At what biaxial strain in its plane does the ionisation energy of BiSbTeSe2 (single layer) reach 6.124 eV, within 0.020 eV? We answer this with PBE0@PBE calculations in GPAW. Before the calculations, the structures were relaxed using r2SCAN. The settings open to us are limited to -2, -1, 0, +1 and +2 %.

The first run, at +2 %, gives 6.398 eV. Starting from an extreme setting gave a value above the target. That leaves only the settings on one side, and +1 % comes next, at 6.332 eV. Drawing a straight line through the last two results suggests about −2.2 %. The nearest setting we can use is −2 %, giving 6.090 eV. Since −2 % and +1 % bracket the target, the next run is at 0 %, which gives 6.256 eV. Between −2 % and 0 % the target must be crossed, so −1 % comes next. It gives 6.178 eV. No available setting hits 6.124 eV closely enough. It sits between the values for the neighbouring settings −2 % and −1 %, with −2 % the closer at 6.090 eV. A linear estimate between the two reaches the target at about −1.6 %.